Which of 13 crystals of three elements attains an effective hole mass of 3.28 mₑ, within a tolerance of 0.20 mₑ? Candidates are calculated in turn, at the PBEsol level in FLEUR. Before these calculations, the structures were relaxed using PBE. From earlier work, the minimum direct gap is available for each of the candidates, and is collected in the following table.

\begin{tabular}{lrr}
\hline
candidate & structure & minimum direct gap (eV) \\
\hline
Li7AgO4 & P-43m & 2.5 \\
Ca2PbF6 & P-3m1 & 4.9 \\
KLi7O4 & P-43m & 3.9 \\
HfPtSi & half-Heusler & 2.1 \\
SrMg2As2 & P-3m1 & 1.4 \\
Si4SnC5 & P3m1 & 2.1 \\
HfGeO4 & Cmmm & 1.4 \\
La2Se2S & P-6m2 & 1.5 \\
Al3InN4 & Pm & 2.0 \\
ScCuS2 & P3m1 & 1.5 \\
NaBiO2 & C2/m & 1.6 \\
NaCuTe & P4/nmm & 0.5 \\
Ca3In2N4 & C2/c & 0.8 \\
\hline
\end{tabular}

Which candidate to try is decided with reference to crystals of three elements, for which earlier work shows that a larger minimum direct gap is mostly accompanied by a larger effective hole mass. We begin with Al3InN4, which gives 0.67 mₑ. To raise the result, a candidate with a larger minimum direct gap is needed, and KLi7O4 (3.9 eV) is calculated next, giving 3.29 mₑ. The result agrees with the target of 3.28 mₑ to within the tolerance, so this crystal is the one required.